Our target is a maximum zone-centre phonon frequency without LO shift of 263.36 cm⁻¹, with a tolerance of 10.00 cm⁻¹. The candidates are 15 crystals that contain tin. We compute their maximum zone-centre phonon frequencies without LO shift one by one with r2SCAN+D3(BJ) in VASP.

Earlier calculations provide one number per candidate, the volume per atom. The table shows them.

```
candidate  structure  volume per atom (Å³)
HfSnSe2S2       P3m1                24.128
SnSe2      CdI2 type                26.287
SnS2       CdI2 type                22.916
SnI4           P-43m                46.633
SnS2        P6_3/mmc                22.695
SnSb7            R3m                30.206
SnS2            Ibam                29.017
GeSn2Se6       P-31m                25.250
ZrSnS4         P-3m1                22.801
SnTe2      CdI2 type                30.674
SnSe2            R3m                24.959
Al2CdSnO6      P-3m1                11.523
SnPbBr6         P312                35.950
SnSeS         P6_3mc                24.531
ZrSnTe4        P-3m1                31.855
```

Among crystals that contain tin, a larger volume per atom mostly goes with a lower maximum zone-centre phonon frequency without LO shift. This is known from earlier results. It helps us choose the next candidate.

The first candidate is Al2CdSnO6. Its maximum zone-centre phonon frequency without LO shift comes out as 926.84 cm⁻¹. The last result lies above the target. We pick SnPbBr6, since its volume per atom of 35.950 Å³ is larger. Its result is 203.26 cm⁻¹. From the last two points, a straight line predicts a volume per atom of roughly 33.921 Å³. The nearest remaining crystal is ZrSnTe4, with 31.855 Å³. It yields 212.00 cm⁻¹. Too low. Next comes SnSb7, with a smaller volume per atom of 30.206 Å³. It yields 149.23 cm⁻¹. For SnSb7, the value went the wrong way. So the volume per atom does not fully determine the outcome. The search goes on. We are below the target. We therefore move to a smaller volume per atom. The candidate GeSn2Se6 has 25.250 Å³ and gives 267.26 cm⁻¹. That is close enough to 263.36 cm⁻¹. This crystal is our answer.